Matching a required minimum direct gap within crystals that contain indium

Out of 11 crystals that contain indium, I want one whose minimum direct gap comes to 1.8 eV within 0.1 eV. The calculations use r2SCAN+D3(BJ) in the unnamed code, and I do them for one candidate at a time. From earlier calculations I already have the volume per atom of every candidate. They are listed here.

| candidate | structure | volume per atom (Å³) |
|---|---|---|
| ScInSe3 | P3m1 | 27.70 |
| In6SbAs2P3 | P31m | 27.69 |
| GaInSe2 | Cm | 25.55 |
| AlGa2In3N6 | Cm | 13.09 |
| ScInO3 | R-3c | 12.20 |
| GaInS3 | Cmc2_1 | 22.26 |
| In8Se5S3 | P3m1 | 28.44 |
| InSbTe2Se | R3m | 30.14 |
| In2Bi2Te3S3 | Pm | 28.91 |
| TaNbIn2O8 | P2 | 12.00 |
| InGaZnO4 | R3m | 11.55 |

Earlier results for crystals that contain indium show that those with a larger volume per atom mostly have a smaller minimum direct gap. This relation guides the choice among the candidates.

Starting with TaNbIn2O8, I obtain a minimum direct gap of 4.1 eV. Since the result is above the target, I picked a crystal with a larger volume per atom: In2Bi2Te3S3, at 28.91 Å³. It gives 0.9 eV. The straight line through the last two results meets the target near a volume per atom of 24.15 Å³, so I ran GaInSe2, whose volume per atom of 25.55 Å³ is the closest left. It gives 1.7 eV. That matches the target of 1.8 eV, and the search ends after three runs.